# Finding the pressure that gives RbLaO2 (R-3m) a prescribed lattice parameter c

For RbLaO2 (R-3m), the lattice parameter c depends on the pressure. The aim is to find the setting that gives 19.182 Å within a tolerance of 0.030 Å, and PET-OMAD-S calculations in UPET 0.3.1 are used for this. Calculations can be carried out at the following settings only: 0, 2.5, 5 and 7.5 GPa.

The first run, at 0 GPa, gives 19.719 Å. It is known that pressure usually shortens the lattice parameters. With the current value too high, the setting is therefore moved to 5 GPa, and 19.165 Å is obtained. The required value, 19.182 Å, is reproduced within the tolerance, and the search is concluded.